**A target gap between filled and empty levels among point defects in crystals that contain germanium**

Target: a gap between filled and empty levels of 3.323 eV, with a tolerance of 0.200 eV, from a pool of 10 point defects in crystals that contain germanium. We calculate candidates one by one with HSE06 in VASP.

For each candidate, the distance to the site's neighbours is already known from earlier calculations, as listed here.

```json
[
  {"candidate": "GeO2", "crystal structure": "rutile", "defect": "25% Pb", "mean distance to neighbours (Å)": 2.09},
  {"candidate": "GeN2", "crystal structure": "Pa-3", "defect": "12.5% F", "mean distance to neighbours (Å)": 2.08},
  {"candidate": "MgCu2GeTe4", "crystal structure": "I-42m", "defect": "5% As", "mean distance to neighbours (Å)": 2.43},
  {"candidate": "Ge2TeSe", "crystal structure": "–", "defect": "11.1% Br, sheet", "mean distance to neighbours (Å)": 2.96},
  {"candidate": "CdGeAs2", "crystal structure": "I-42d", "defect": "Sb-doped, cell of 40 atoms", "mean distance to neighbours (Å)": 2.63},
  {"candidate": "CuAgHgGeTe4", "crystal structure": "I-4", "defect": "Na-doped, cell of 40 atoms", "mean distance to neighbours (Å)": 3.01},
  {"candidate": "Mg8SiGe3", "crystal structure": "Pm-3m", "defect": "Sb-doped, cell of 24 atoms", "mean distance to neighbours (Å)": 2.92},
  {"candidate": "Zr3GeO8", "crystal structure": "I-42m", "defect": "P-doped, cell of 24 atoms", "mean distance to neighbours (Å)": 2.53},
  {"candidate": "MgGeO3", "crystal structure": "R-3", "defect": "16.7% S", "mean distance to neighbours (Å)": 2.52},
  {"candidate": "In2Ge2O7", "crystal structure": "C2/m", "defect": "25% Si", "mean distance to neighbours (Å)": 1.64}
]
```

The choice follows a trend seen for point defects in crystals that contain germanium. Earlier results show that a larger distance to the site's neighbours mostly comes with a smaller gap between filled and empty levels.

For Ge2TeSe with 11.1% Br, the first candidate, the gap between filled and empty levels is 0.000 eV. That is too low, so the next pick has a smaller distance to the site's neighbours: GeO2 with 25% Pb, at 2.09 Å. It gives 2.491 eV. Drawing a line through the last two points, the target sits near a distance to the site's neighbours of 1.80 Å. In2Ge2O7 with 25% Si comes closest with 1.64 Å and gives 4.078 eV. Too high, which points to a larger distance to the site's neighbours. GeN2 with 12.5% F, at 2.08 Å, gives 3.338 eV. So this crystal is the one we were looking for.